Which of the crystals that contain magnesium reaches a given bulk modulus

To find a crystal with a bulk modulus of 53.1 GPa, within 4.0 GPa, candidates from a set of 16 crystals that contain magnesium are calculated one by one. The calculations use PET-OMAD-S in UPET 0.3.1. Previous calculations provide the mean nearest-neighbour distance of each candidate. They are summarised in the table below.

| candidate | mean nearest-neighbour distance (Å) |
|---|---|
| Mg2ZnHgTe3Se (Pm) | 2.652 |
| MgPb4Te2Se3 (R3m) | 3.024 |
| Mg3CdSeS3 (R3m) | 2.475 |
| KMgBi (P4/nmm) | 3.204 |
| CaMgGe (half-Heusler) | 2.909 |
| MgCuBi (half-Heusler) | 2.742 |
| MgZnCdTe3 (P3m1) | 2.711 |
| MgAl2 (cubic Laves) | 2.855 |
| Mg7Te6Se (R-3m) | 2.911 |
| Mg3PbS4 (Pm-3m) | 2.713 |
| SrMg2AlIn (I4mm) | 2.916 |
| MgCdHgTe3 (Imm2) | 2.801 |
| Mg4Ag4Sb3As (P-43m) | 2.753 |
| Mg2CdHgSe4 (Pmm2) | 2.589 |
| Mg4TiN4 (P-43m) | 2.071 |
| MgNi3B (Pm-3m) | 2.068 |

Within crystals that contain magnesium, previous results show an opposite trend between the two properties: as the mean nearest-neighbour distance increases, the bulk modulus mostly decreases. The next candidate is chosen with this in mind.

1. The search begins with MgCdHgTe3, which gives 37.5 GPa.
2. To bring the result up, the search picks a crystal with a smaller mean nearest-neighbour distance: Mg2ZnHgTe3Se (2.652 Å). It gives 40.5 GPa.
3. Too low, so the next choice is Mg2CdHgSe4, whose mean nearest-neighbour distance is smaller (2.589 Å). The result is 48.0 GPa.
4. That is below the target. The next candidate therefore has a smaller mean nearest-neighbour distance: Mg4TiN4, at 2.071 Å, which gives 129.4 GPa.
5. By a linear estimate from the last two results, the target corresponds to a mean nearest-neighbour distance near 2.557 Å. The closest remaining candidate is Mg3CdSeS3 (2.475 Å), which yields 53.9 GPa.

The search stops here, since this crystal is the one that was looked for.